# Finding the pressure at which Mg2Sn (antifluorite) reached a chosen volume per atom

Using LAK in VASP, we searched for the pressure at which the volume per atom of Mg2Sn (antifluorite) came to 25.8 Å³, within 0.1 Å³. For this question, the available settings were 0, 0.5, 1 and 1.5 GPa, and each run used one of these values.

A first run was made at 0 GPa. It gave 26.6 Å³. At this point the value was too high. From physics, pressure lowers the volume per atom. Following this, 0.5 GPa was run next and gave 26.3 Å³. A linear estimate based on the last two runs gave about 1.33 GPa. The run at the nearest available setting, 1.5 GPa, gave 25.7 Å³. This result was close enough to the target of 25.8 Å³, and the search was stopped after three runs.